The question is at what strain along [100] under uniaxial stress the density of states near the Fermi level of CoAg3 (Pmm2) equals 0.975 states/eV per atom, give or take 0.004 states/eV per atom. Each run is a PW91 calculation in SIESTA. The crystal structures were relaxed beforehand with PBEsol. Calculations can be done at -3, -1.5, 0, +1.5 and +3 % and at no other setting.

The first run, at 0 %, gives 0.954 states/eV per atom.

That is too low. One run alone does not tell which way to go, so the next is at +1.5 %. It gives 0.976 states/eV per atom.

This meets the target, and we stop.